Looking through crystals that contain aluminium for a target maximum zone-centre phonon frequency without LO shift

Finding which of the 14 crystals that contain aluminium has a maximum zone-centre phonon frequency without LO shift of 358.98 cm⁻¹, within 20.00 cm⁻¹, meant calculating the candidates one after the other, which I did with PET-MAD-S 1.6+D3(BJ) in UPET 0.3.1. Earlier calculations give the bulk modulus for every candidate, and I have collected these in the following table.

| candidate | structure | bulk modulus (GPa) |
|---|---|---|
| AlGa4Sb5 | R3m | 51.6 |
| Al2GaIn2Sb5 | Imm2 | 48.1 |
| Al8As5P3 | R3m | 74.2 |
| Al2Ag2TeSe3 | C2 | 54.0 |
| AlIn2As2P | Cm | 65.4 |
| AlGa3In3P7 | R3m | 74.4 |
| LiZrAlPd | F-43m | 116.9 |
| AlGa4P5 | R3m | 81.7 |
| Al4N3F3 | C2 | 146.5 |
| AlGa2InSe4 | P3m1 | 34.0 |
| Al4As3P | Pmm2 | 72.5 |
| ScAlGaN3 | I4mm | 231.8 |
| Al3Ga4As7 | R3m | 67.9 |
| ZnAlInS4 | I-4 | 48.1 |

In earlier results for crystals that contain aluminium, the ones with a higher bulk modulus mostly have a higher maximum zone-centre phonon frequency without LO shift too, so I picked candidates with that in mind.

The search began with Al2GaIn2Sb5, at 314.65 cm⁻¹.

Since the result was below the target, I moved to AlIn2As2P, with a higher bulk modulus of 65.4 GPa, and got 411.35 cm⁻¹.

On a straight line through the previous two points the target falls at a bulk modulus of about 56.0 GPa. Taking the nearest candidate left, Al2Ag2TeSe3 (54.0 GPa), gave 353.02 cm⁻¹.

That makes this crystal the one being looked for, and the search stops here.